Using HSE06@PBE in GPAW 26.7.0, we calculate the band gap of YTaO4 (P-4m2) at several settings of the pressure, looking for the one that gives 4.38 eV within 0.01 eV. The geometry of each crystal comes from an earlier relaxation with PBEsol, a separate method. Runs are available at 0, 2.5, 5, 7.5 and 10 GPa and at no other settings.

Starting at 0 GPa, the calculation returns 4.42 eV.

The value from the first run, made at the end of the range, is too high. The remaining settings all lie on one side, so 5 GPa comes next. It yields 4.38 eV.

This is within the tolerance of the target, so the search ends here after two runs.